# Finding the biaxial strain in the (0001) plane that gives WMoSeS3 (P3m1) the right band gap

The question is which biaxial strain in the (0001) plane gives WMoSeS3 (P3m1) a band gap of 0.363 eV, within a tolerance of 0.020 eV. Each step is a calculation with rev-vdW-DF2, carried out in CP2K. Because runs can only be performed at -1.6, -0.8, 0, +0.8 and +1.6 %, the question comes down to choosing among these settings.

The search begins at 0 %, where the result is 0.658 eV. The result lies above the target. To find out which way to go, a second run is made at +1.6 %, and it gives 0.351 eV. This is within the tolerance of the target value, so no further runs are needed. Between the runs, the value would hit exactly 0.363 eV at about +1.537 %.